We want to find the strain along [001] under uniaxial stress at which the electronic permittivity of SrTiO3 (Amm2) reaches 5.7, within 0.1. To answer this, we run calculations with PBE in VASP. For this question, the available settings are -3, -1.5, 0, +1.5 and +3 %, and we cannot compute any values in between.

The first run, at 0 %, gives 5.9. Because the result is too high and one run gives no direction, we add a run at -1.5 %, which yields 6.1. We fit a straight line to the last two runs and find the target at roughly +1.5 %. Running at +1.5 %, the nearest available setting, gives 5.7. This meets the target of 5.7 within the tolerance, and the search finishes after three runs.